V2InC (P6_3/mmc): adjusting biaxial strain in the (0001) plane to reach a given volume per atom

Target: a volume per atom of 12.832 Å³ for V2InC (P6_3/mmc), to within 0.050 Å³, by varying the biaxial strain in the (0001) plane. Calculations were done with PBEsol in Quantum ESPRESSO 7.5. We can carry out calculations at -3, -1.5, 0, +1.5 and +3 %, and at no other settings.

At +3 % the result is 13.397 Å³.
The current value is too high. As stretching a crystal usually gives it more volume, +1.5 % is the sensible next step, and it gives 13.196 Å³.
Linearly, the target should lie near -1.2 %. The closest setting available is -1.5 %, and it gives 12.689 Å³.
From the last two runs, a linear estimate gives roughly -0.7 %. The run at 0 %, the closest available, yields 12.947 Å³.
No available setting hits 12.832 Å³ closely enough. It sits between the values for the neighbouring settings -1.5 % and 0 %, with 0 % the closer at 12.947 Å³. A linear estimate between the two reaches the target at about -0.7 %.

All runs are collected in the following table, in the order in which they were performed.

```
strain (%),volume per atom (Å³)
3,13.397
1.5,13.196
-1.5,12.689
0,12.947
```